Identifying a crystal with the required maximum zone-centre phonon frequency without LO shift from among crystals of space group P4_2/mnm

Which of 13 crystals of space group P4_2/mnm has a maximum zone-centre phonon frequency without LO shift of 297.55 cm⁻¹, within 20.00 cm⁻¹? Candidates are calculated one by one, using r2SCAN in the unnamed code.

For each candidate, the volume per atom from previous calculations is tabulated below.

```
candidate  volume per atom (Å³)
TiS2                     19.626
AlP                      21.498
HfO2                     12.564
ZnO                      12.344
Al2MoO6                   9.585
ZnF2                     11.529
In2MoO6                  12.298
Ga3Os                    17.832
TaO2                     11.714
NbO2                     11.774
GaN                      11.895
TiSe2                    22.746
VO2                       9.722
```

In crystals of space group P4_2/mnm, earlier calculations show the maximum zone-centre phonon frequency without LO shift tending to be lower when the volume per atom is larger. Candidates are chosen with this in mind.

Starting with NbO2, the maximum zone-centre phonon frequency without LO shift comes out at 648.63 cm⁻¹. Since the value is too high, the search moves to a larger volume per atom and takes TiS2 (19.626 Å³), which yields 403.86 cm⁻¹. The value exceeds the target. We therefore moved to TiSe2, whose volume per atom is larger at 22.746 Å³, and obtained 312.97 cm⁻¹. The result lies within tolerance of the target of 297.55 cm⁻¹, so the search closes with this crystal.